## Required biaxial strain in the (0001) plane for a given minimum direct gap of In4Se3S (R3m)

This memo records a search for the biaxial strain in the (0001) plane at which In4Se3S (R3m) reaches a minimum direct gap of 0.78 eV, give or take 0.02 eV. All runs use r2SCAN+D3(BJ) in VASP 6.6.1. I did not relax the structures in this step. They had been relaxed with PBE+D3(BJ) beforehand. Runs are available only at -2.4, -1.6, -0.8 and 0 %.

My first setting was 0 %, which gives 0.62 eV. I began at one end of the available settings. The value was too low, so the only settings left to try were on one side, and I continued with −1.6 %. It gave 0.93 eV. A linear estimate from the last two points puts the target near −0.83 %. I ran the closest setting, −0.8 %, and got 0.77 eV. This value is acceptable, and I stopped the search.